Which share of Cd replaced by Hg gives CdCN2 (R-3m) a band gap of 3.53 eV, to within 0.09 eV? This is determined by calculations with B1WC in VASP 6.6.1. All calculations start from structures previously relaxed with HSE06. Runs are possible at 0, 33.3, 66.7 and 100 % only.

The first run, at 100 %, gives 1.74 eV.
Because the first run sat at the edge of the range and its value was too low, the search can only move in one direction. 66.7 % is next and yields 2.08 eV.
The change was in the right direction but too small. A run further on, at 33.3 %, yields 2.46 eV.
Moving further the same way, to 0 %, gives 3.56 eV.
This is within the tolerance, and the search ends after four runs.